# GaCuSe2 (I-42d): finding the strain along [100] under uniaxial stress that gives the wanted transverse strain

This page records a search for the strain along [100] under uniaxial stress that brings the transverse strain of GaCuSe2 (I-42d) to −0.59 % (tolerance 0.06 %), using PBEsol in the unnamed plane-wave code. The only settings available for runs are -1.6, -0.8, +0.8 and +1.6 %.

I started at −0.8 %, which gives 0.30 %. The result so far is too high. Since a crystal that is stretched in one direction usually shrinks across it, I moved to +0.8 %, which gives −0.30 %. From a linear estimate over the last two runs, the target should be near +1.57 %. The nearest setting I can use is +1.6 %: −0.59 %. This lies within the tolerance, which ends the search after three runs.